**Search among crystals that contain aluminium for a given longitudinal speed of sound**

The task is to find which of 11 crystals that contain aluminium has a longitudinal speed of sound of 5.5 km/s, within 0.1 km/s. Single-candidate runs with MACE-MPA-0 in MACE are used.

The candidates and their mean nearest-neighbour distance, taken from earlier calculations:

```
candidate              mean nearest-neighbour distance (Å)
Al4As3P (P-43m)                                     2.4253
LuScAl2O6 (P-3m1)                                   1.9333
AlGaInP3 (P3m1)                                     2.4123
AlGaB2N4 (Cm)                                       1.6735
Y3Ta2Al3O14 (C2)                                    1.8717
LiAlGe (half-Heusler)                               2.5954
NbCrAlC (P6_3mc)                                    2.2022
AlGaSbP (Pm)                                        2.4491
Al3CoNiIr (P3m1)                                    2.5061
Al4Co3Ni4 (P3m1)                                    2.3853
Y2Sc2AlN5 (R3m)                                     2.2752
```

Earlier results for crystals that contain aluminium show that those with a larger mean nearest-neighbour distance mostly have a lower longitudinal speed of sound. This guides the choice of candidates.

Run 1: LuScAl2O6, longitudinal speed of sound 7.5 km/s.

The result is too high. Al4Co3Ni4, with a larger mean nearest-neighbour distance of 2.3853 Å, follows and gives 6.0 km/s.

By a linear estimate, the target corresponds to a mean nearest-neighbour distance of roughly 2.5360 Å. Of those left, Al3CoNiIr, at 2.5061 Å, is the closest and yields 5.9 km/s.

Too high. Moving to a larger mean nearest-neighbour distance, LiAlGe (2.5954 Å) is calculated next and gives 5.5 km/s.

This crystal satisfies the tolerance for the target value 5.5 km/s, which ends the search after four runs.